**Finding the right share of Te replaced by S for a chosen in-plane Young's modulus in Ga2TeSe (single layer)**

At which share of Te replaced by S does the in-plane Young's modulus of Ga2TeSe (single layer) reach 82 N/m, to within 1 N/m? Calculations with r2SCAN in the unnamed plane-wave code can answer that. Not every setting is open to calculation. Runs can be carried out at 0, 33.3, 66.7 and 100 % only.

At 66.7 %, the starting point, the result is 78 N/m. This lies below the target. A second run at 100 % is needed to find the direction, and it gives 83 N/m.

This lands close enough to the target of 82 N/m, and the search stops there. Strictly, interpolation between the runs suggests 82 N/m is hit at about 93.3 %.